I ask which of 13 films with (11-20) faces has an ionisation energy of 3.785 eV, within 0.100 eV, and calculate the ionisation energy for one candidate at a time with LDA in SIESTA 5.4.2. Before these calculations I relaxed the crystal structures with a different method, r2SCAN.

For each candidate, the table gives its band gap from earlier calculations.

```
candidate,crystal structure,film,band gap (eV)
GaAlAs2(11-20),R3m,8.0 Å,1.11
K2PtC2(11-20),P-3m1,12.7 Å,0.36
Ga2InB2Sb5(11-20),R3m,4.1 Å,1.13
Pb2TeS(11-20),R-3m,8.9 Å,1.08
Al3GaInP5(11-20),R3m,5.9 Å,0.47
YAlO3(11-20),R-3c,10.5 Å,4.09
Al3Ga2As5(11-20),R3m,4.0 Å,1.85
Mg3HgSe2S2(11-20),P3m1,10.4 Å,1.89
MgZnCd3Te5(11-20),R3m,4.5 Å,2.36
CdHg2Te3(11-20),P3m1,6.9 Å,1.15
Al2O3(11-20),R3m,9.0 Å,3.36
In2SbAs(11-20),P3m1,4.4 Å,1.59
Na2PdC2(11-20),P-3m1,8.9 Å,0.71
```

Earlier results for films with (11-20) faces show that those with a larger band gap mostly have a higher ionisation energy, and I use this to guide the choice. I start with Ga2InB2Sb5(11-20) and obtain 5.159 eV. Since the result lies above the target, I choose a candidate with a smaller band gap. It is K2PtC2(11-20) (0.36 eV), and the result is 2.518 eV. From the last two results, a straight line points to a band gap of about 0.73 eV. I take Na2PdC2(11-20), whose band gap of 0.71 eV is the closest remaining, and get 3.799 eV. The search is complete after three runs, since this is the crystal sought.